In this example, the question is which of 11 crystals that contain phosphorus has a mean nearest-neighbour distance of 2.425 Å, within 0.010 Å. We calculate the mean nearest-neighbour distance for one candidate at a time, using LDA in CP2K.

Before starting, here is the mean atomic mass of each candidate, which is already known.

| candidate | mean atomic mass (u) |
|---|---|
| In4SbAsP2 (Cm) | 90 |
| AlB4PN4 (Cm) | 16 |
| Al2SbP (P4/mmm) | 52 |
| AlGa2InSb3P (Pm) | 85 |
| Ga4SbAs2P (P-42m) | 73 |
| Ga2PN (P4/mmm) | 46 |
| ZnCdGe2P4 (I-4) | 56 |
| AlGa3In2P6 (C2) | 54 |
| Zn2HgSbP (P4mm) | 97 |
| AlGa3InAs3P2 (Cm) | 64 |
| ZrP (P6_3/mmc) | 61 |

Since earlier results for crystals that contain phosphorus show that a higher mean atomic mass mostly comes with a larger mean nearest-neighbour distance, the mean atomic mass gives us a hint about where to look.

1. We begin with AlGa3In2P6. Its calculated mean nearest-neighbour distance is 2.374 Å.
2. That falls short, so the next candidate is ZnCdGe2P4, with a higher mean atomic mass of 56 u. Its result is 2.337 Å.
3. Contrary to expectation, ZnCdGe2P4 moved the result away from the target. The mean atomic mass alone does not decide the outcome, and the search goes on. Because the result is too low, we choose AlGa3InAs3P2, whose mean atomic mass of 64 u is higher. Its result is 2.393 Å.
4. Using a straight line through the two latest results, the estimate is a mean atomic mass of about 69 u. Of the candidates left, Ga4SbAs2P (73 u) is closest, and its result is 2.423 Å.

That value is close enough to the target of 2.425 Å, and this crystal is the one the search was after. It took four runs.